At which pressure does the density of ZrHf2TiO8 (Pmm2) come to 8.23 g/cm³, within 0.03 g/cm³? Calculations with PBE in VASP answer this. At present, the runs are limited to 0, 5, 10 and 15 GPa.

The search opens with a run at 0 GPa, which gives 7.82 g/cm³. It is known that pressure raises the density. With the current value too low, the next setting is 10 GPa, and it gives 8.24 g/cm³. That result is close enough to 8.23 g/cm³, and the search stops after two runs.